At which pressure does the mean nearest-neighbour distance of RuMoN2 (R-3m) reach 2.1398 Å, to within 0.0008 Å? Calculations with r2SCAN in VASP 6.6.1 answer this. No setting other than 0, 2, 4, 6 and 8 GPa can be run.

The search begins at 0 GPa, which gives 2.1479 Å.

4 GPa is tried next because the value so far is too high and pressure usually brings the atoms closer together. The result is 2.1396 Å.

That is within the tolerance, so the search ends here.

An interpolation between the runs gives about 3.90 GPa for exactly 2.1398 Å.